The task was to identify, among 9 crystals of space group Pm, a crystal with a minimum direct gap of 2.230 eV ± 0.060 eV. I calculated candidates one by one using RPBE in SIESTA 5.4.2. I start from the volume per atom of the candidates, which earlier calculations have already determined. The values are listed below.

| candidate | volume per atom (Å³) |
|---|---|
| WSnO5 | 14.2 |
| Ga3InN4 | 13.2 |
| YGa3N4 | 13.8 |
| ZnCd5Se5S | 28.9 |
| Mg2Zn2SeS3 | 23.4 |
| MgZnCd2O4 | 14.8 |
| Ga3AlN4 | 11.8 |
| Zn2Cd2SeS3 | 24.6 |
| Zn2Hg2SeS3 | 24.9 |

Earlier results for crystals of space group Pm show that those with a larger volume per atom mostly have a smaller minimum direct gap. I use this to guide the choice.

My first calculation was for Mg2Zn2SeS3. It gave 2.158 eV.

The result is below the target. Next came MgZnCd2O4, with a smaller volume per atom of 14.8 Å³, which gave 0.736 eV.

The result for MgZnCd2O4 moved away from the target, against the rule of thumb, so volume per atom alone does not settle the matter. I continued the search. Since the value falls short of the target, I took Ga3AlN4, whose volume per atom is smaller at 11.8 Å³. The result was 2.200 eV.

This is the crystal the search was meant to find, and no further candidates need checking.